A sequence of runs with r2SCAN in the unnamed code is carried out to identify the strain along [0001] under uniaxial stress at which the transverse strain of ThSi (P6_3/mmc) equals -0.39 % within 0.05 %. The settings considered here are restricted to -3, -1.5, +1.5 and +3 %.

A first calculation at +3 % gives -0.48 %. It is known that a crystal that is stretched in one direction usually shrinks across it. With the current value too low, the calculation was therefore repeated at -1.5 %, which yielded 0.25 %.

The results at -1.5 % and +3 % enclose the target. A run at +1.5 %, between the two, gives -0.24 %. None of the available settings reproduces -0.39 % within the tolerance. It lies between the values for the adjacent settings +1.5 % and +3 %, of which +3 % is the closer, with -0.48 %. A straight line through both results reaches the target at approximately +2.4 %.